Using r2SCAN+D3(BJ) in VASP, we look for the share of Sn replaced by Sb that brings the lattice parameter c of SnO (P4/nmm) to 4.6416 Å, within 0.0090 Å. The runs can only be made at the following settings: 0, 6.25, 12.5 and 25 %.

As a starting point, we take 6.25 %. The result is 4.6833 Å. The result lies too high. One point alone does not show the trend, so we add a run at 25 %, which yields 4.5862 Å. Following a straight line through the last two points, the target should lie near 14.3 %. So the next run is at 12.5 %, the closest setting, and gives 4.6392 Å. That meets the target: at 12.5 %, the value is 4.6392 Å.